The task is to find the biaxial strain in the (010) plane that brings the effective hole mass of YTaO4 (P2/c) to 1.90 mₑ, within 0.01 mₑ. Each run is a calculation with PBEsol in SIESTA. The geometries used here come from an earlier relaxation with PBE. The calculations are limited to the settings -1, 0, +1 and +2 %.

The first run is at 0 %. It gives 1.97 mₑ. The result is above the target. To learn which way the value moves, we run at +1 %. This gives 1.91 mₑ. That completes the search. The answer is +1 %, with a value of 1.91 mₑ, after two runs.